This exercise looks for an effective hole mass of 0.31 mₑ, within 0.02 mₑ, among 14 crystals that contain aluminium. Candidates are run one after the other with LDA in CP2K. These calculations start from structures relaxed with r2SCAN. Earlier calculations give the minimum direct gap for every candidate. These values are collected in the following table.

```
candidate         minimum direct gap (eV)
Al4Ga2AsP5 (Cm)                     1.606
Al2BN3 (P3m1)                       4.716
Al7As5P2 (R3m)                      1.998
Al3GaInP5 (R3m)                     1.159
Al4As3P (R3m)                       1.963
AlGaB2N4 (Cm)                       4.071
Y7AlN8 (Cm)                         1.483
Al7Sb3As4 (R3m)                     0.466
Sc4AlInN6 (C2/m)                    1.558
ScAlIn2N4 (C2/m)                    1.695
Al2Ga3N5 (I-4m2)                    2.592
Sc3Al3Ga2N8 (Cm)                    1.502
Al5GaN6 (P31m)                      3.877
ScAl4Ga3N8 (Cm)                     3.099
```

Within crystals that contain aluminium, earlier results show that the effective hole mass is mostly larger when the minimum direct gap is larger. Candidates are chosen with this in mind. We start with ScAlIn2N4 and obtain an effective hole mass of 0.46 mₑ. We need a lower value and therefore a smaller minimum direct gap. The next candidate, Al3GaInP5 (1.159 eV), yields 0.31 mₑ. The search ends with this crystal, which meets the target after two runs.